Screening of crystals that contain niobium for a target density of states near the Fermi level

To identify a crystal with a density of states near the Fermi level of 0.303 states/eV per atom (tolerance 0.020 states/eV per atom) among 13 crystals that contain niobium, revPBE calculations were run in SIESTA for one candidate at a time.

For all candidates, the mean atomic mass had been determined previously. The values are listed below.

\begin{tabular}{lrr}
\hline
candidate & structure & mean atomic mass (u) \\
\hline
NbWMo3 & Fmm2 & 112.92 \\
Ba2NbRuO6 & Fm-3m & 56.46 \\
Ta2NbC3 & P-6 & 81.81 \\
Nb3Sn & Pm-3n & 99.36 \\
TaNb2C3 & R32 & 67.13 \\
Sr2ZrNbO6 & P4/mmm & 45.54 \\
NbN & wurtzite & 53.46 \\
NbW & Cmmm & 138.37 \\
NbCr3N4 & P4/mmm & 38.12 \\
NbW & CsCl type & 138.37 \\
SrNbO3 & cubic perovskite & 45.70 \\
NbSF2 & P4/mmm & 40.74 \\
NbN & WC type & 53.46 \\
\hline
\end{tabular}

Earlier results for crystals that contain niobium showed that those with a higher mean atomic mass mostly had a higher density of states near the Fermi level. This guided the choice of candidates.

The search began with SrNbO3, which gave 0.254 states/eV per atom. Since the value fell short of the target, the next candidate had a higher mean atomic mass. This was NbN (wurtzite) (53.46 u), which gave 0.300 states/eV per atom. This value agreed with the target of 0.303 states/eV per atom within the tolerance, and the crystal was taken as the one sought.